Tuning the lattice parameter c of Y2Sc2AlN5 (Cm) through the share of Sc replaced by Pb

This search looks for the share of Sc replaced by Pb at which the lattice parameter c of Y2Sc2AlN5 (Cm) equals 8.045 Å, with a tolerance of 0.006 Å. The calculations are done with PBE in VASP. No setting other than 0, 10, 16.67 and 25 % is available for a run.

Starting at 16.67 %, the calculation returns 8.111 Å.

The result lies above the target. To learn which way to move, a second run is made at 10 %. It gives 8.083 Å.

A straight line through the last two runs reaches the target at about 0.9 %. The nearest available setting is 0 %, which gives 8.046 Å.

This meets the tolerance. The search is complete.